Films with (100) faces screened for a target electron affinity

This memo describes a search among 15 films with (100) faces for a crystal whose electron affinity is 5.5 eV, within 0.2 eV. Each candidate is calculated in turn with PBE in VASP. The table below lists the band gap of every candidate, taken from earlier calculations.

| candidate | crystal structure | film | band gap (eV) |
|---|---|---|---|
| HfTiO4(100) | I-4m2 | 7.8 Å | 2.965 |
| Si4GeSn(100) | Imm2 | 4.0 Å, H-capped | 1.523 |
| Cs2S3(100) | Cmc2_1 | 15.7 Å | 1.437 |
| Ga5Sb4As(100) | I-4m2 | 8.7 Å | 0.404 |
| Cd3Se2S(100) | Imm2 | 6.5 Å | 1.544 |
| K4NaCl5(100) | C2/m | 19.1 Å | 3.708 |
| MgF2(100) | – | 9 Å, F at the surface | 6.369 |
| BaClF(100) | P4/nmm | 8.9 Å | 5.138 |
| Al2Ga3P5(100) | I-4m2 | 3.9 Å | 2.034 |
| Cd5Te2S3(100) | I-4m2 | 8.8 Å | 1.093 |
| Zn2CdO3(100) | Cmc2_1 | 15.4 Å | 0.717 |
| GaIn2AsP2(100) | Imm2 | 4.2 Å | 1.800 |
| Ga2AsP(100) | Pmn2_1 | 4.0 Å | 1.912 |
| Sc5InN6(100) | C2/m | 13.7 Å | 0.255 |
| Nb2S5(100) | C2 | 19.5 Å | 0.655 |

Earlier results for films with (100) faces show that those with a larger band gap mostly have a smaller electron affinity. This guides the choice of candidates.

First, HfTiO4(100) is calculated, giving 3.9 eV.

That is too low. A candidate with a smaller band gap is needed, so Zn2CdO3(100) (0.717 eV) comes next and gives 5.5 eV.

With this result, the search for a crystal near 5.5 eV is complete.